Task: find which of 11 crystals that contain sulfur has a minimum direct gap of 0.377 eV within 0.040 eV, calculating the minimum direct gap with MS2 in VASP for one candidate at a time. Each structure was first relaxed with PBEsol. Already available for all candidates is the mean atomic mass:

```
candidate   structure  mean atomic mass (u)
Zn4CdS5           R3m                  53.4
NaIn2AgS4        C2/m                  61.1
PbS2           I4/mcm                  90.4
CdS            P6_3mc                  72.2
Pb5SeS4          R-3m                 124.3
Ba2LaAg5S6       C2/m                  81.8
WS3            P4/ncc                  70.0
AgBi2S3Br      P2_1/m                 100.3
ZnPb3S4          R-3m                 101.9
La2TiFeS6       Fm-3m                  57.4
RuS2             Pa-3                  55.1
```

Among crystals that contain sulfur, a higher mean atomic mass has mostly gone with a smaller minimum direct gap in earlier results, and the choice follows this.

First: AgBi2S3Br, giving 1.411 eV. Too high, hence Pb5SeS4, with mean atomic mass 124.3 u, which is higher. It gives 0.366 eV. So this crystal is the one sought.